Suppose we need the volume per atom of Sr2TiSnO6 (Fm-3m) to be 12.1 Å³, to within 0.1 Å³. At which pressure does that happen? Calculations with rigid-ion Morse in LAMMPS can tell us. In this tutorial, the only settings we can run are 0, 5, 10 and 15 GPa.

Our first try is at 0 GPa, and it gives 12.7 Å³. So far the value is too high. Since pressure lowers the volume per atom, the next setting should lie on the side this points to, so we try 5 GPa. It gives 12.4 Å³. Next, we draw a straight line through the last two points. It meets the target near 10.0 GPa, so we run at 10 GPa, the closest setting, and get 12.1 Å³. Here the result matches the target of 12.1 Å³ within the tolerance, and the search ends.